## Pressure as a control of the density in SrZrO3 (cubic perovskite)

This section locates, by rigid-ion Morse calculations in LAMMPS, the pressure for which the density of SrZrO3 (cubic perovskite) equals 5.44 g/cm³ within 0.01 g/cm³. Calculations are available only at 0, 2.5, 5 and 7.5 GPa.

The calculation at 0 GPa, the starting point, gives 5.24 g/cm³. The value so far is too low. Since pressure raises the density, the next run used 2.5 GPa, which gave 5.31 g/cm³. Drawing a straight line through the last two results gives about 7.1 GPa for the target. At 7.5 GPa, the nearest setting available, the result is 5.44 g/cm³. The result meets the target of 5.44 g/cm³ within the tolerance, ending the search after three runs.